## Search over biaxial strain in the (001) plane for the target band gap of Ca2In2O5 (Ima2)

The task is to determine the biaxial strain in the (001) plane that brings the band gap of Ca2In2O5 (Ima2) to 2.308 eV within 0.006 eV. All runs use HSE06@PBE in GPAW 26.7.0. Before these calculations, all structures had been relaxed with PBE. The set of permitted settings is -1, -0.5, 0, +0.5 and +1 %. Runs outside this set are not possible.

The search starts at 0 %, which gives 2.257 eV. The value is too low, and the direction of change is not yet known. A second run at -0.5 % gives 2.289 eV. By a linear estimate, the target lies at about -0.80 %. Running at the nearest available setting, -1 %, gives 2.319 eV. The results for the adjacent settings -1 % and -0.5 % enclose 2.308 eV, yet each lies outside the tolerance. The closest result belongs to -1 % and amounts to 2.319 eV. Joining the two results by a straight line gives an estimate of about -0.82 % for the target.